The task is to find the pressure at which NaLiSO (P3m1) has a mean nearest-neighbour distance of 1.93 Å, within 0.01 Å. Calculations with PBE in ABINIT provide the answer. Only the settings 0, 5, 10 and 20 GPa are available for runs.

The search begins at 0 GPa, which gives 2.03 Å.

The current value is too high. From physics we know that pressure usually brings the atoms closer together, so 10 GPa is the sensible next choice. It yields 1.93 Å. With this result the search is complete.